## Search over strain along [1-100] under uniaxial stress for a target minimum direct gap in AlInO3 (R3c)

We run ABINIT 10.8.3 with PBEsol at several values of the strain along [1-100] under uniaxial stress until the minimum direct gap of AlInO3 (R3c) lies within 0.005 eV of 2.375 eV. Runs are possible only at -1, 0, +1 and +2 %, and the search therefore stays within this set.

We begin with a run at 0 %. It gives 2.420 eV. Too high. A single run gives no direction, so we add a run at +2 %, which yields 2.333 eV. Drawing a straight line through the last two results, we expect the target at about +1.0 %. The run at +1 %, the nearest setting, yields 2.378 eV. This is close enough to the target of 2.375 eV, and the protocol ends after three runs.

The following table records each run in the sequence in which it takes place.

| strain (%) | minimum direct gap (eV) |
|---|---|
| 0 | 2.420 |
| 2 | 2.333 |
| 1 | 2.378 |